# Tuning the pressure to reach a chosen mean nearest-neighbour distance in AlIr (CsCl type)

Take AlIr (CsCl type). We change its pressure until the mean nearest-neighbour distance is 2.561 Å, within 0.001 Å. The calculations are PET-OMAD-S, done in UPET. Nothing between the listed points is computed. The available settings are 0, 2, 4 and 8 GPa.

We start at 4 GPa. The result is 2.574 Å. Right now we are too high. From physics, pressure usually brings the atoms closer together. So the next run should use 8 GPa. That run gives 2.561 Å. This is close enough to 2.561 Å. We are done, after two runs.